We calculate the density of Nb2AlN (P6_3/mmc) with PBEsol in VASP at several values of the biaxial strain in the (10-10) plane until it equals 6.670 g/cm³ within 0.020 g/cm³. The search is restricted to the settings -2.4, -1.2, 0, +1.2 and +2.4 %.

A first run at 0 % yields 6.861 g/cm³. The current value is too high. As stretching a crystal usually lowers its density, +2.4 % is the setting to try next. It gives 6.669 g/cm³. This is within the tolerance of the target, so the search ends. Exactly 6.670 g/cm³ would need about +2.39 %, by interpolation between runs.